Setting the electron affinity of MgTiO3 (R-3) by thickness of a film with (0001) faces

At what thickness of a film with (0001) faces does the electron affinity of MgTiO3 (R-3) reach 1.262 eV, within 0.040 eV? Calculations with r2SCAN in the unnamed code answer this. Only 4.6, 9.2, 13.9 and 18.5 Å are open to calculation.

A first calculation at 9.2 Å gives 1.928 eV. The result lies above the target. Which way to move is not yet clear, so a second run follows at 18.5 Å. It gives 1.988 eV.

The value moved away from the target. The next run is at 4.6 Å, on the other side. It gives 1.249 eV. That is within the tolerance, so no further run is needed. Total: three runs.

All runs described above appear below, in order.

```
thickness (Å)  electron affinity (eV)
9.2                             1.928
18.5                            1.988
4.6                             1.249
```